### ZrSiO4 (Cmmm): setting the maximum zone-centre phonon frequency without LO shift by means of pressure

This section describes a search for the pressure that brings the maximum zone-centre phonon frequency without LO shift of ZrSiO4 (Cmmm) to 819 cm⁻¹, within 3 cm⁻¹. All runs use MACE-MPA-0 in MACE. Runs can be carried out at 0, 3, 6 and 12 GPa only.

Starting at 12 GPa, the value obtained is 862 cm⁻¹.

With the first run placed at the limit of the range and its value above the target, the choice of direction is fixed. The workflow proceeds to 6 GPa, for which the result is 834 cm⁻¹.

A straight line through the last two runs reaches the target at about 2.8 GPa. The nearest available setting is 3 GPa, which gives 819 cm⁻¹.

As this lies within the tolerance, the search terminates here.